### Which of the films with (100) faces has the ionisation energy we want?

We search 11 films with (100) faces for one with an ionisation energy of 6.81 eV, allowing 0.08 eV either way. Each candidate is calculated on its own, with PBE+D4 in VASP. Keep in mind that the structures were first relaxed with PBE, and only then were the values calculated with another method. Each candidate's band gap is known from earlier calculations, as shown in this table:

```
candidate       crystal structure                    film  band gap (eV)
KAlClF3(100)                    –  7 Å, Cl at the surface            5.1
Zn2CdSeS2(100)               Imm2                   8.0 Å            1.9
CaMgH4(100)                P2_1/m                  11.5 Å            2.6
In2Se3(100)                  Imm2                   4.2 Å            1.8
KAlF4(100)                      –   7 Å, F at the surface            6.4
KAlHF3(100)                     –   7 Å, H at the surface            5.6
MgSiO3(100)                  C2/m                   6.3 Å            4.8
Mg5TeSe3S(100)               Imm2                   8.6 Å            2.0
Al2O3(100)                   C2/m                  17.4 Å            4.3
Ga2O3(100)                   C2/m                  12.1 Å            2.0
InHO2(100)                 Pmn2_1                  10.0 Å            1.5
```

To choose well, we use what earlier results show for films with (100) faces, namely that a larger band gap mostly comes with a higher ionisation energy. Our first candidate, Mg5TeSe3S(100), gives 5.47 eV. Since the result is too low, the next candidate should have a larger band gap. We take Al2O3(100) (4.3 eV) and get 6.82 eV. This crystal meets the target of 6.81 eV, so no more candidates need to be checked. In total the search took two runs.